# Biaxial strain in the (0001) plane required for a given minimum direct gap of SiSnC2 (P3m1)

At which biaxial strain in the (0001) plane does the minimum direct gap of SiSnC2 (P3m1) come to 2.801 eV, within 0.004 eV? Calculations with HSE06@PBE, performed in GPAW, are used to answer this. The crystal structures used here had previously been relaxed with PBE. Calculations are available only at the following settings: -1.5, -1, -0.5 and 0 %.

At 0 %, the initial run gives 2.852 eV. The opening run was placed at the end of the range and returned a value above the target. This leaves candidate settings on one side only. The run at -0.5 % follows and yields 2.836 eV. Drawing a straight line through the two most recent results gives an estimate of about -1.59 %. At -1.5 %, the nearest setting available, the value is 2.764 eV. A linear estimate from the last two runs places the target near -0.99 %. The run is therefore made at -1 %, the closest available setting, and gives 2.802 eV. This is within the tolerance of the target, and the search ends.